**Biaxial strain in the (0001) plane as a control parameter for the density of SiC4 (R3m)**

This section determines which biaxial strain in the (0001) plane brings the density of SiC4 (R3m) to 3.427 g/cm³ within 0.010 g/cm³, using GFN1-xTB in tblite. Calculations are available only at -2, -1, 0, +1 and +2 %.

The initial run is made at 0 % and gives 3.320 g/cm³. It is known that stretching a crystal usually lowers its density. Given a result that is too low, the search continued with -2 %, which gave 3.430 g/cm³. The value falls within the tolerance, which ends the search after two runs.